# Selecting a crystal with a target minimum direct gap from crystals of space group P3m1

To identify a crystal with a minimum direct gap of 1.7 eV (tolerance 0.1 eV) among 10 crystals of space group P3m1, PBEsol+D3 calculations were run in SIESTA 5.4.2 for one candidate at a time. These calculations were performed on structures previously relaxed with r2SCAN.

The following table gives the mean atomic mass of each candidate, which was available beforehand.

| candidate | mean atomic mass (u) |
|---|---|
| GaAlSb2 | 85.1 |
| Ga5InN6 | 45.6 |
| GeC | 42.3 |
| GaAlN2 | 31.2 |
| AlSiCN | 20.3 |
| Zn2SeS | 60.4 |
| ZnS | 48.7 |
| GaSiCN | 31.0 |
| Ga5InP6 | 54.1 |
| InSiCN | 42.2 |

Earlier results for crystals of space group P3m1 showed that those with a higher mean atomic mass mostly had a smaller minimum direct gap. This guided the choice of candidates. The initial candidate, GaSiCN, gave a minimum direct gap of 2.9 eV. Since the value exceeded the target, the next candidate had a higher mean atomic mass. This was ZnS (48.7 u), which gave 2.3 eV. A straight line through the last two results placed the target at a mean atomic mass of about 66.4 u. Of the remaining candidates, Zn2SeS came closest (60.4 u) and gave 1.7 eV. This matched the target of 1.7 eV within the tolerance, so this crystal was the one being looked for.